## Finding the share of S replaced by Se that gives HfS2 (CdI2 type) a target mean nearest-neighbour distance

We look for the share of S replaced by Se at which HfS2 (CdI2 type) has a mean nearest-neighbour distance of 2.5836 Å, within 0.0050 Å, and run PBE+D3(BJ) calculations in VASP to find it. Runs exist only at the following settings: 0, 25, 50, 75 and 100 %.

The first run, at 25 %, gives 2.5531 Å. Since the value is too low and one run gives no direction, the next run goes to 0 %. It returns 2.5355 Å. A straight line through the two latest runs hits the target at roughly 68 %. At 75 %, the nearest available setting, the result is 2.5989 Å. A linear estimate from the last two runs puts the target near 57 %. We run at 50 %, the closest setting available, and obtain 2.5726 Å. The search ends without a match. The target of 2.5836 Å lies between the results for the neighbouring settings 50 % and 75 %, yet both miss the tolerance. Of the two, 50 % comes closest with 2.5726 Å. Linear interpolation puts the target at roughly 60 %.